I look among 12 crystals that contain indium for one with an elastic constant C33 of 64.68 GPa within 10.00 GPa, calculating each candidate in turn with MACE-MPA-0 in MACE 0.3.16. The table gives the volume per atom of each candidate, taken from earlier calculations.

| candidate | volume per atom (Å³) |
|---|---|
| ScInB4N6 (P3m1) | 8.597 |
| InCo4Bi (P-6m2) | 14.547 |
| In2CdS4 (I-4) | 26.973 |
| InAgAu3 (P3m1) | 21.301 |
| Sc2GaInSe6 (P-6m2) | 26.173 |
| GaIn4Sb5 (R3m) | 34.853 |
| In2CdGeP4 (I-42m) | 24.887 |
| GaInSe3 (R3c) | 24.608 |
| AlInBAs3 (P3m1) | 22.315 |
| Li4GaIn2Sb (R-3m) | 19.297 |
| CsHf2InO6 (P4/mmm) | 14.520 |
| InNiAuSn (P3m1) | 20.356 |

Among crystals that contain indium, those with a larger volume per atom have mostly shown a lower elastic constant C33 in earlier results. I relied on this when selecting candidates.

For AlInBAs3, the first candidate, I get 128.47 GPa. The result is too high. I move to a larger volume per atom and try In2CdS4 (26.973 Å³), which gives 49.72 GPa. A linear estimate from the last two results points to a volume per atom near 26.088 Å³. The closest remaining candidate is Sc2GaInSe6, at 26.173 Å³, which gives 69.56 GPa. This is the crystal I was looking for.